# Screening crystals of the NiAs type for a crystal with a given minimum optical phonon frequency

The aim is to find which of 10 crystals of the NiAs type has a minimum optical phonon frequency of 45 cm⁻¹ within 3 cm⁻¹. Calculations with MACE-MPA-0 in MACE 0.3.16 treat the candidates one after the other.

Earlier calculations give the following values of volume per atom for the candidates.

```
candidate  volume per atom (Å³)
CuBi                      21.69
CoCu                      11.43
PdSb                      21.15
RhTe                      20.61
CuSn                      19.37
AuSn                      23.85
ZrSe                      20.14
PtSn                      20.93
NiSb                      17.75
PtSb                      21.47
```

The choice of candidates follows a trend seen in earlier results for crystals of the NiAs type. In these, a larger volume per atom usually comes with a lower minimum optical phonon frequency.

1. We start with CoCu and obtain a minimum optical phonon frequency of 84 cm⁻¹.
2. To bring the value down, we move to NiSb, which has a larger volume per atom (17.75 Å³). Its result is 121 cm⁻¹.
3. Against expectation, the result for NiSb is further from the target, so the volume per atom gives only partial guidance. We keep searching. Since the result is too high, the next candidate has a larger volume per atom. AuSn (23.85 Å³) gives 46 cm⁻¹.

With this result inside the tolerance, the search identifies this crystal and concludes after three runs.